For MgGeN2 (R3m), the biaxial strain in the (0001) plane is sought at which the volume per atom equals 11.82 Å³ to within 0.03 Å³. The runs were made in Quantum ESPRESSO with PBEsol. Only the settings -1.5, -0.75, 0, +0.75 and +1.5 % are available for the runs.

A first run was made at 0 %, giving 11.97 Å³. It is known that stretching a crystal usually gives it more volume. As the current value is too high, −0.75 % is chosen for the next run, and a value of 11.82 Å³ is obtained. The target is met at −0.75 %, with 11.82 Å³. In total, two runs were made.